This memo tracks a search through 12 crystals of space group R32 for a formation energy of -1.236 eV/atom, within 0.100 eV/atom. Each candidate is run separately with PBEsol in VASP 6.6.1.

From earlier calculations, the candidates have the following values of mean nearest-neighbour distance:

| candidate | mean nearest-neighbour distance (Å) |
|---|---|
| CaZrRu2O6 | 2.0332 |
| Ta3Nb3Pb2 | 2.7289 |
| Sc2ZrPbO6 | 2.0509 |
| SrAl2PbO6 | 1.9819 |
| HfNb5N6 | 2.1889 |
| NaLiMo2O6 | 2.0027 |
| VAlS3 | 2.3787 |
| MgSnO3 | 2.0456 |
| Zr3Nb2Al | 2.9956 |
| Al3GaO6 | 1.8695 |
| Nb3V3Si2 | 2.4996 |
| CuSiO3 | 1.8292 |

Among crystals of space group R32, those with a larger mean nearest-neighbour distance mostly have a higher formation energy as well, judging by earlier results. That shapes which candidate we try.

The first candidate is Al3GaO6, and its formation energy comes out at -2.845 eV/atom. Too low. Next is Nb3V3Si2, whose mean nearest-neighbour distance is larger at 2.4996 Å, and it gives -0.421 eV/atom. The straight line through the two most recent results hits the target at about 2.2877 Å in mean nearest-neighbour distance. Nearest remaining is VAlS3, at 2.3787 Å, giving -0.982 eV/atom. A linear estimate from the last two points lands at about 2.3240 Å for mean nearest-neighbour distance. The closest remaining candidate is HfNb5N6 (2.1889 Å), which gives -1.455 eV/atom. No hit this time. With a target of -1.236 eV/atom and the rule we searched by, the mean nearest-neighbour distance we need lies between 2.1889 Å and 2.3787 Å, and none of the untried candidates falls inside it. This is after four runs. The closest value on record is HfNb5N6's, -1.455 eV/atom.